ScInN2 (R-3m): band gap as a function of strain along [0001] under uniaxial stress

Calculations with PBE, performed in FLEUR, were used to establish at which strain along [0001] under uniaxial stress the band gap of ScInN2 (R-3m) came to 1.63 eV within a tolerance of 0.02 eV. The calculations were restricted to -1.5, 0, +1.5 and +3 %, and no other settings were available.

The first run, at 0 %, gave 1.88 eV. The value was above the target. To establish the direction of change, a second run was made at +3 %, and it gave 1.62 eV. As this was within the tolerance, the search stopped at that point.